The question is which thickness of a film with (100) faces brings the density of states near the Fermi level of LiSc (P4/nmm) to 1.027 states/eV per atom, within 0.001 states/eV per atom. It is answered by r2SCAN calculations carried out with the unnamed code. The crystal structures had been relaxed with PBEsol before these calculations. Runs are available at 4.8, 6.4, 8 and 9.6 Å and at no intermediate or further settings.

At 6.4 Å, the first calculation gives 1.029 states/eV per atom. The first value exceeds the target. To find which way to go, 9.6 Å is tried next, which gives 1.174 states/eV per atom.

The value moved away from the target. The next run is therefore at 4.8 Å, on the opposite side, and gives 1.027 states/eV per atom. This meets the target within the tolerance. The search stops here, with three runs made in total.